Finding the strain along [010] under uniaxial stress that gives HfTiO4 (Pmn2_1) the wanted density

The aim is to locate the strain along [010] under uniaxial stress for which HfTiO4 (Pmn2_1) has a density of 4.325 g/cm³, accurate to 0.002 g/cm³, and VASP calculations at the PBEsol level serve this purpose. Calculations are available only at -3, -1.5, 0, +1.5 and +3 %, so the answer has to be drawn from these settings.

The opening run is made at 0 % and returns 4.338 g/cm³. The result so far was too high, and since stretching a crystal usually lowers its density, the next run used +1.5 %, which gave 4.330 g/cm³.

On a linear estimate the target lies at about +2.4 %, and at +3 %, the nearest setting available, one obtains 4.325 g/cm³. With 4.325 g/cm³ at +3 %, the target of 4.325 g/cm³ is met after three runs.